Finding the share of Gd replaced by In that gives GdScO3 (P-3m1) a chosen density

The task is to find the share of Gd replaced by In at which GdScO3 (P-3m1) has a density of 5.922 g/cm³, to within 0.040 g/cm³. The calculations use MACE-MPA-0 in MACE. Only the following settings are available for runs: 0, 25, 50, 75 and 100 %.

The first run, at 0 %, gives 6.464 g/cm³. The result at the extreme setting exceeds the target, which leaves settings on a single side. Of these, 50 % is the next to run, and it returns 6.109 g/cm³. The linear estimate from the last two runs is about 76 %. The nearest setting we can use is 75 %, and it yields 5.915 g/cm³. We have reached the target of 5.922 g/cm³ within the tolerance, which ends the search.